At which pressure does the elastic constant C12 of BeTe (zinc blende) reach 47.97 GPa, within 1.00 GPa? We answer this with PET-OMAD-S calculations in UPET 0.3.1. The choice is restricted to the settings 0, 2, 4 and 6 GPa, since runs are possible at these values only.

The search begins at 4 GPa, with a result of 55.65 GPa.
The result lies above the target. To learn which way to go, we add a run at 0 GPa, which gives 40.23 GPa.
A straight line through the last two runs reaches the target at about 2.0 GPa. The nearest available setting is 2 GPa, which gives 48.08 GPa.
This is close enough to the target of 47.97 GPa, within the tolerance, and the search ends after three runs.

All runs mentioned above appear in the table below, arranged in the order in which they were performed.

| pressure (GPa) | C12 (GPa) |
|---|---|
| 4 | 55.65 |
| 0 | 40.23 |
| 2 | 48.08 |